## Tuning the mean nearest-neighbour distance of ZnCdW2O6 (R32) by biaxial strain in the (0001) plane

At which biaxial strain in the (0001) plane does the mean nearest-neighbour distance of ZnCdW2O6 (R32) come to 2.002 Å, within 0.002 Å? We answer this with PBEsol calculations in VASP. Runs are available at -4.5, -3, -1.5 and 0 % and at no other setting.

We start at 0 % and obtain 2.028 Å. With the value too high, the study turns to the side that the physics favours, because stretching a crystal usually moves its atoms apart. It runs −3 % and obtains 2.001 Å.

This falls inside the tolerance, and no further run is needed. Between the runs, the value would reach exactly 2.002 Å at about −2.89 %.